### Finding the biaxial strain in the (100) plane at which MnCo4Ni3 (P-4m2) reaches a target strain normal to the plane

Exercise: at which biaxial strain in the (100) plane does the strain normal to the plane of MnCo4Ni3 (P-4m2) reach -3.20 %, within 0.30 %? Calculations with MEAM in LAMMPS answer this. The available settings are limited to -3, -1.5, +1.5 and +3 %.

We begin at +1.5 % and obtain -1.68 %.

With the value too high and given that a crystal that is stretched in a plane usually gets thinner across it, the search moves to +3 %. Result: -3.38 %.

This matches -3.20 % within the tolerance, which ends the search.